This section determines which thickness of a film with (11-20) faces brings the electron affinity of ZnHgSeS (R3m) to 4.5 eV within 0.1 eV, using PBEsol in the unnamed plane-wave code. Calculations are available only at 4.1, 8.1, 12.2 and 16.3 Å.

The first run, at 16.3 Å, gives 4.8 eV. A value that is too high at the extreme setting of the range leaves only one direction open. The search continued with 12.2 Å and obtained 4.7 eV.

Moving further in the same direction, to 4.1 Å, gives 4.0 eV. With the target bracketed by 4.1 Å and 12.2 Å, the next calculation uses 8.1 Å, yielding 4.5 eV. At 8.1 Å, the value is 4.5 eV, within the tolerance of the target. This completes the search after four runs.